This search asks which biaxial strain in the (0001) plane gives ZrHfSe4 (R-3m) a density of states at the Fermi level of 0.367 states/eV per atom, to within 0.005 states/eV per atom. Each step is a PBEsol calculation in VASP 6.6.1. Each candidate setting must come from this list: -1, -0.5, 0, +0.5 and +1 %.

A first calculation at −0.5 % yields 0.355 states/eV per atom.

That is too low, and one run does not show which way to go, so we try −1 %. It gives 0.382 states/eV per atom. The target of 0.367 states/eV per atom lies between the results for −1 % and −0.5 %, two neighbouring settings, yet neither result falls within the tolerance. The closer one is −0.5 %, with 0.355 states/eV per atom. A straight line between the two results reaches the target at about −0.72 %.